Among 10 crystals that contain hafnium, one is sought whose maximum zone-centre phonon frequency without LO shift equals 439 cm⁻¹ to within 10 cm⁻¹. Calculations with PBEsol in GPAW are made for a single candidate at a time.

Earlier calculations give the following values of bulk modulus for the candidates.

```
candidate                  bulk modulus (GPa)
SrHfO3 (cubic perovskite)               174.1
Hf2GeSnO8 (Cmm2)                        218.9
ZrHfSiB (P4/mmm)                        144.2
BaHfS3 (P3m1)                            68.1
HfAl2 (cubic Laves)                     125.1
HfSiTe (P4/nmm)                          57.5
BaHfS3 (I4/mcm)                          80.5
Zr2HfN3 (P-3m1)                         276.4
HfTiC2 (P4/mmm)                         255.5
HfSnTe4 (I-4)                            14.9
```

For crystals that contain hafnium, previous results indicate that the maximum zone-centre phonon frequency without LO shift is mostly higher where the bulk modulus is higher, and the search makes use of this.

Starting with Hf2GeSnO8 gives a maximum zone-centre phonon frequency without LO shift of 791 cm⁻¹. Since the result is above the target, HfSiTe is chosen next for its lower bulk modulus of 57.5 GPa. Its result is 322 cm⁻¹. Linear estimate from the last two results: bulk modulus about 97.8 GPa. Closest remaining candidate: BaHfS3 (I4/mcm), at 80.5 GPa. Result: 441 cm⁻¹. This crystal is therefore the one being looked for.